Search among crystals of space group P2/m for a given minimum direct gap

Which of 14 crystals of space group P2/m has a minimum direct gap of 5.0 eV, within 0.2 eV? The minimum direct gap is calculated with PBE in SIESTA, one candidate at a time. Earlier calculations give the volume per atom of all candidates. They are collected in the following table.

<table>
<tr><th>candidate</th><th>volume per atom (Å³)</th></tr>
<tr><td>Mg5ZnO6</td><td>9.9</td></tr>
<tr><td>LaScF6</td><td>15.3</td></tr>
<tr><td>Cd4SiSnO8</td><td>12.3</td></tr>
<tr><td>LaYF6</td><td>16.7</td></tr>
<tr><td>Hf3TiO8</td><td>12.2</td></tr>
<tr><td>Y2ScAlN4</td><td>12.5</td></tr>
<tr><td>YScAl2N4</td><td>10.9</td></tr>
<tr><td>LuScF6</td><td>13.3</td></tr>
<tr><td>LaLuF6</td><td>16.3</td></tr>
<tr><td>MgZn4CdO6</td><td>10.7</td></tr>
<tr><td>ZrTi3O8</td><td>11.3</td></tr>
<tr><td>ZrHf3O8</td><td>12.9</td></tr>
<tr><td>ZrSi3O8</td><td>9.3</td></tr>
<tr><td>LuYF6</td><td>14.6</td></tr>
</table>

Among crystals of space group P2/m, earlier results indicate that a larger volume per atom mostly goes with a larger minimum direct gap. The choice of candidates was guided by this. The first candidate is Mg5ZnO6. Its minimum direct gap comes out as 3.5 eV. To raise the value, ZrTi3O8 is calculated (volume per atom 11.3 Å³, larger): 1.9 eV. The result for ZrTi3O8 moved away from the target, against the rule of thumb. The volume per atom is therefore not all that counts. The search is continued. Since the result is too low, LuScF6 follows, its volume per atom being larger at 13.3 Å³. It gives 5.1 eV. The crystal sought is therefore this one. No further candidates were examined.